**The density of VMoTe2S2 (P3m1) as a function of strain along [1-100] under uniaxial stress**

Using PBE+D3(BJ) in the unnamed plane-wave code, we search for the strain along [1-100] under uniaxial stress that gives VMoTe2S2 (P3m1) a density of 6.265 g/cm³, within 0.006 g/cm³. Calculations were possible only at -1.5, -0.75, 0, +0.75 and +1.5 %.

The first run, at 0 %, gives 6.325 g/cm³. The value so far is too high. Since stretching a crystal usually lowers its density, the next setting should lie on the side that corrects this, so we try +0.75 %, which gives 6.294 g/cm³. The straight line through the last two points meets the target at roughly +1.45 %. At +1.5 %, the closest available setting, the result is 6.266 g/cm³. That is close enough to the target of 6.265 g/cm³, and the search stops after three runs.